The pressure at which the lattice parameter a of LaLuO3 (P3m1) reaches 3.760 Å, within 0.003 Å, is sought by calculations with PET-OMat-S in UPET. No settings other than 0, 3, 6 and 12 GPa were considered in the runs.

The first calculation, at 6 GPa, results in 3.725 Å. The result is too low, and pressure usually shortens the lattice parameters. The next setting is therefore 3 GPa, for which 3.741 Å is obtained. Linear estimation from the last two results gives about -0.6 GPa. At 0 GPa, the nearest setting available, 3.760 Å is obtained. With this, the tolerance is satisfied. In total, three runs were made.